For MgCd3Se2S2 (Amm2), the density should reach 4.73 g/cm³, give or take 0.01 g/cm³. The setting varied is the biaxial strain in the (010) plane, and each run uses PBEsol in VASP. Runs are available only at the following settings: -2.4, -1.2, 0, +1.2 and +2.4 %.

A first run at 0 % yields 4.68 g/cm³. Going to −1.2 % is the natural next step, because the value is too low and stretching a crystal usually lowers its density. The run at −1.2 % gives 4.73 g/cm³. This result is close enough to the target of 4.73 g/cm³, and the search stops after two runs.